Finding the pressure that gives Mg2C3 (Pnnm) the wanted mean nearest-neighbour distance

The question for Mg2C3 (Pnnm) is at which pressure its mean nearest-neighbour distance reaches 1.6494 Å, within 0.0020 Å. I am answering it with HSE06 calculations in VASP. Runs are possible only at 0, 3, 6 and 12 GPa, so the answer has to come from these settings.

At 12 GPa I get 1.6342 Å. The value so far was too low. Since pressure usually brings the atoms closer together, I moved to 3 GPa, on the side this points to, and obtained 1.6584 Å.

Fitting a line to the last two runs puts the target at about 6.3 GPa, so I went to 6 GPa as the nearest setting. It gives 1.6497 Å. Since this is within the tolerance, no further runs were needed.